Calculations with rVV10 in VASP were used to determine at which biaxial strain in the (10-10) plane the band gap of SiO2 (P6_222) comes to 5.285 eV, within 0.009 eV. Each structure entered these calculations after a prior relaxation with r2SCAN. Runs are available at -2, -1, 0, +1 and +2 % and at no other settings, which means the setting in question can only be one of these.

A first calculation at -2 % yields 5.322 eV.

The first run sat at one end of the available settings, and its value came out too high. That left settings on one side only, so the search moved to 0 %, which gave 5.290 eV.

The result is within the tolerance of the target, which concludes the search.